## A search among point defects in crystals that contain arsenic for a given change in volume per atom

Which of 11 point defects in crystals that contain arsenic has a change in volume per atom of 0.825 %, within 0.200 %? The change in volume per atom is calculated with PET-OMat-S+D3(BJ) in UPET, one candidate at a time. The table lists the distance to the site's neighbours of the candidates, as obtained in earlier calculations.

| candidate | crystal structure | defect | mean distance to neighbours (Å) |
|---|---|---|---|
| Zn2Sn2SbAs3 | C2 | Hg-doped, cell of 32 atoms | 2.66 |
| In5As2P3 | Imm2 | 20% Zn | 2.44 |
| GaInSbAs | R3m | 25% Sn | 2.70 |
| RuAs2 | Pnnm | Mn-doped, cell of 24 atoms | 2.40 |
| InAs | Imm2 | Bi-doped, +3% biaxial strain in the (110) plane, cell of 32 atoms | 2.90 |
| Al2Ga4Sb5As | P3m1 | Te-doped, cell of 48 atoms | 2.74 |
| Ga3As2P | P3m1 | Se-doped, cell of 24 atoms | 2.57 |
| AsPO4 | Pnma | Si-doped, cell of 48 atoms | 1.64 |
| AlInAsP | P3m1 | 25% Se, +1% biaxial strain in the (0001) plane | 2.64 |
| Ga3InAs4 | Amm2 | Sn-doped, cell of 32 atoms | 2.61 |
| Ga3AlAs4 | P3m1 | C-doped, cell of 32 atoms | 2.06 |

Earlier results for point defects in crystals that contain arsenic show that a larger distance to the site's neighbours mostly comes with a larger change in volume per atom. This trend guides the choice of candidates.

Candidate 1 is Te-doped Al2Ga4Sb5As, and the result is 0.242 %. Too low. Moving to a larger distance to the site's neighbours, the next candidate is Bi-doped InAs (2.90 Å), with a result of 0.933 %. The search ends here, since this crystal meets the target within the tolerance.